# Finding a crystal with a set Young's modulus among crystals of three elements

The task was to find, among 12 crystals of three elements, one whose Young's modulus was 47.16 GPa within 8.00 GPa. Candidates were calculated one at a time with SevenNet-0+D3(BJ) in SevenNet. Each candidate's mean nearest-neighbour distance, taken from earlier calculations, is given in the table.

\begin{tabular}{lrr}
\hline
candidate & structure & mean nearest-neighbour distance (Å) \\
\hline
MgZr2O5 & Cmcm & 2.042 \\
AlGa4P5 & R3m & 2.356 \\
BaZr2O5 & C2/m & 2.118 \\
BaTl2O2 & R-3m & 2.653 \\
HfGeO4 & Pc & 1.876 \\
Bi4TeSe5 & Cm & 2.914 \\
SnSiO4 & R-3m & 1.737 \\
GaInAs2 & R3m & 2.511 \\
Ga4TeSe3 & P3m1 & 2.478 \\
Sc6GaN7 & Immm & 2.196 \\
Mg2Br3Cl & P2/m & 2.603 \\
HgCdTe2 & Cm & 2.829 \\
\hline
\end{tabular}

In earlier results for crystals of three elements, the Young's modulus was mostly lower when the mean nearest-neighbour distance was larger. The candidates were chosen with this in mind. The search began with BaTl2O2, at 19.22 GPa. This was too low, so the next candidate had a smaller mean nearest-neighbour distance: GaInAs2, at 2.511 Å. It gave 50.10 GPa. This was the crystal being looked for, and the search ended there.